# Locating the biaxial strain in the (001) plane at which BaFeCoAs2 (I-4m2) attains a required density

At which biaxial strain in the (001) plane does the density of BaFeCoAs2 (I-4m2) come to 6.924 g/cm³ within 0.010 g/cm³? This was determined from a series of PBEsol calculations performed with GPAW 26.7.0. Runs are available at -2, -1, 0, +1 and +2 % and at no other settings.

A calculation at 0 % gives a value of 7.040 g/cm³.

The value obtained so far is too high. Since stretching a crystal usually lowers its density, the next run was made at +2 %, which gives 6.919 g/cm³.

This lies within the tolerance, and the search ends here.